I search for the strain along [001] under uniaxial stress at which the volume per atom of WMo3Te8 (Imm2) comes to 26.50 Å³, accepting a deviation of 0.02 Å³. Each run is an rVV10 calculation in the unnamed plane-wave code. Runs are only possible at -0.75, 0, +0.75 and +1.5 %.

The first run, at +1.5 %, gives 26.82 Å³. +0.75 % is the next setting I try, because the value is too high and stretching a crystal usually gives it more volume. It yields 26.71 Å³. From the last two points, a straight line gives roughly −0.68 %. The closest setting I can use is −0.75 %, and it gives 26.49 Å³. This satisfies the tolerance, so no further run is needed.